## A search among magnesium-doped crystals that contain nitrogen for a wanted value of change in volume per atom

The question is which of 12 magnesium-doped crystals that contain nitrogen has a change in volume per atom of −2.4 %, within 0.1 %. The change in volume per atom was calculated for one candidate at a time, with PBEsol in Quantum ESPRESSO 7.5.

Listed here is the distance to the site's neighbours of each candidate, as obtained in earlier calculations.

```
candidate  crystal structure                      defect  mean distance to neighbours (Å)
Al5InN6                 P3m1  Mg-doped, cell of 48 atoms                            2.040
WN                   WC type  Mg-doped, cell of 36 atoms                            2.196
Ga2InN3               P6_3mc  Mg-doped, cell of 36 atoms                            2.093
LiZnN           half-Heusler  Mg-doped, cell of 48 atoms                            2.101
YSc2N3                  Pmmm  Mg-doped, cell of 24 atoms                            2.296
GaAl3N4                Pm-3m  Mg-doped, cell of 32 atoms                            2.089
InN                 wurtzite  Mg-doped, cell of 36 atoms                            2.104
GaIn3N4                P-43m  Mg-doped, cell of 32 atoms                            2.096
YScAl2N4                  C2  Mg-doped, cell of 32 atoms                            2.214
YSc3InN5                I4mm  Mg-doped, cell of 50 atoms                            2.293
Ga3AlN4                P-43m  Mg-doped, cell of 32 atoms                            2.040
ScAl2GaN4               P3m1  Mg-doped, cell of 32 atoms                            2.065
```

Earlier results for magnesium-doped crystals that contain nitrogen show that those with a larger distance to the site's neighbours mostly have a smaller change in volume per atom, and this is used to guide the choice of candidates.

The calculation for Mg-doped YScAl2N4, the first candidate, gives −0.7 %. The value is too high. Moving to a larger distance to the site's neighbours, the next candidate was Mg-doped YSc2N3, with 2.296 Å, and it gave −2.4 %. This crystal is therefore the one that was sought.